### Finding the shear strain between [110] and [001] that gives Ba2HfTiO6 (Fm-3m) a target mean nearest-neighbour distance

The task is to find the shear strain between [110] and [001] that puts the mean nearest-neighbour distance of Ba2HfTiO6 (Fm-3m) at 2.160 Å, with a tolerance of 0.001 Å. We calculate with PBEsol, using VASP 6.6.1. The available settings are 0, +1.5, +3 and +4.5 %. There are no runs at any other setting.

The first calculation, at 0 %, yields 2.167 Å. We started at one end of the settings and landed too high. So the search continues on the only side left, with +1.5 %, giving 2.163 Å.

On a straight line through the last two results, the target sits at about +2.6 %. At +3 %, the nearest setting, we get 2.160 Å. That is within the tolerance, so the search stops here.